On the biaxial strain in the (100) plane required for a chosen in-plane stress in Ti3GeO8 (Cm)

At which biaxial strain in the (100) plane does the in-plane stress of Ti3GeO8 (Cm) come to 7.847 GPa, within 0.800 GPa? This question is addressed by PBEsol calculations performed with VASP. The search is restricted to the discrete settings -3, -1.5, +1.5 and +3 %.

Starting at -3 %, we obtain -8.535 GPa. The result to date is too low. It is established that more stretching needs more tensile stress, so the search continues with +1.5 %, for which a value of 4.237 GPa is obtained. From a linear estimate through the last two points, the target should lie at roughly +2.8 %. At +3 %, the closest available setting, we obtain 8.164 GPa. As this matches 7.847 GPa within the tolerance, the procedure is complete after three runs.